**Search among crystals that contain potassium by effective hole mass**

Using VASP and PBEsol, the effective hole mass of 15 crystals that contain potassium is calculated one candidate at a time until a value of 0.67 mₑ within 0.07 mₑ is found. The band gap of each candidate is known from earlier calculations and is listed below.

```json
[
  {"candidate": "KLiTa2S6", "structure": "R3", "band gap (eV)": 0.608},
  {"candidate": "KLaNbBiO6", "structure": "F-43m", "band gap (eV)": 0.595},
  {"candidate": "K2YTe2F", "structure": "Cmmm", "band gap (eV)": 0.917},
  {"candidate": "K3SbSe4", "structure": "R3c", "band gap (eV)": 1.346},
  {"candidate": "K2GeAs2", "structure": "Ibam", "band gap (eV)": 0.805},
  {"candidate": "K3AuGe4", "structure": "Pmmn", "band gap (eV)": 0.723},
  {"candidate": "KLaHf2O6", "structure": "Amm2", "band gap (eV)": 3.485},
  {"candidate": "KYSn2O6", "structure": "Amm2", "band gap (eV)": 1.405},
  {"candidate": "CsKNiF6", "structure": "F-43m", "band gap (eV)": 1.659},
  {"candidate": "CsKAgBiBr6", "structure": "F-43m", "band gap (eV)": 1.083},
  {"candidate": "K4Zn3CdO6", "structure": "P1", "band gap (eV)": 1.146},
  {"candidate": "K4AgAuSb2", "structure": "C2/m", "band gap (eV)": 1.003},
  {"candidate": "K2Y2S3O", "structure": "Pm", "band gap (eV)": 2.192},
  {"candidate": "K2PtI4", "structure": "P4/mmm", "band gap (eV)": 1.117},
  {"candidate": "KInTe2", "structure": "I4/mcm", "band gap (eV)": 0.909}
]
```

A trend is known from earlier results for crystals that contain potassium: a larger band gap mostly goes with a larger effective hole mass. It is applied here to guide the choice.

1. Calculation of the first candidate, CsKAgBiBr6, yields 0.34 mₑ.
2. With the result too low, K3SbSe4 is calculated next, as its band gap of 1.346 eV is larger. The value obtained is 1.20 mₑ.
3. From a straight line through the two most recent points, a band gap of about 1.184 eV is expected to meet the target. Among those left, K4Zn3CdO6 (1.146 eV) is nearest, and its result is 0.67 mₑ.

The crystal sought is thereby found, and no further candidates are examined.